Candidates: 10 crystals that contain gallium. Wanted: an estimated Vickers hardness of 10.5 GPa, tolerance 0.2 GPa. The estimated Vickers hardness is computed candidate by candidate with PET-OMat-S in UPET.

Earlier calculations give the bulk modulus for every candidate. These values are listed here.

```
candidate     structure  bulk modulus (GPa)
GaB2SbAs2         I-4m2               88.05
GaAlAs2             R3m               63.04
GaIn3As4           Amm2               50.26
AlGa2In2N5        I-4m2              148.77
Ga4SbP3           P-43m               63.68
AlGa2PN2          I-4m2              127.81
Al4Ga2Sb3As3         Pm               53.74
Al2Ga2Sb3As          Cm               49.91
GaBSbAs            Pmm2               72.77
Al5GaAs3P3           Cm               72.57
```

Earlier results for crystals that contain gallium show a trend. Those with a higher bulk modulus mostly have a higher estimated Vickers hardness. This guides the choice of the next candidate.

GaB2SbAs2 is calculated first. It gives 9.3 GPa. The result is below the target. AlGa2PN2 has a higher bulk modulus (127.81 GPa) and is tried next. It gives 10.6 GPa. The target was 10.5 GPa. This crystal meets it. No further candidates are needed.